A screen of crystals that contain boron for a chosen elastic constant C33

Among 10 crystals that contain boron, we looked for one with an elastic constant C33 of 250 GPa, within 20 GPa. The elastic constant C33 was calculated with PET-OMAD-S in UPET 0.3.1, candidate by candidate. Each candidate had a formation energy from previous calculations. These values are listed below.

\begin{tabular}{lr}
\hline
candidate & formation energy (eV/atom) \\
\hline
SrScB4C4 (P4/m) & -0.312 \\
Al2BAsP2 (I-4m2) & -0.236 \\
B3PN2 (I-4m2) & -0.630 \\
In4BSb4As (R3m) & 0.151 \\
YB2 (P6/mmm) & -0.629 \\
HfNbB4 (P6/mmm) & -0.928 \\
GaBP2 (R3m) & -0.175 \\
Ti3SiB2 (P6\_3/mmc) & -0.455 \\
B3AsN2 (I-4m2) & -0.336 \\
InSiB (P6\_3/mmc) & 0.325 \\
\hline
\end{tabular}

The choice followed earlier results for crystals that contain boron. In these, the elastic constant C33 was mostly lower where the formation energy was higher. We started with YB2. It gave 313 GPa. This was too high. We picked B3AsN2, with a higher formation energy of -0.336 eV/atom. The result was 519 GPa. This time the rule of thumb failed. B3AsN2 was further from the target. So formation energy was not all that counted, and we continued. A value above the target calls for a higher formation energy. The choice is InSiB, whose formation energy is 0.325 eV/atom, and its result is 67 GPa. The linear estimate gave a formation energy of about 0.057 eV/atom. In4BSb4As, at 0.151 eV/atom, was the nearest candidate left. Its result was 97 GPa. The result was below the target. We chose GaBP2, whose formation energy was lower at -0.175 eV/atom. It gave 254 GPa. This was the one. It met the target of 250 GPa, and the search ended after five runs.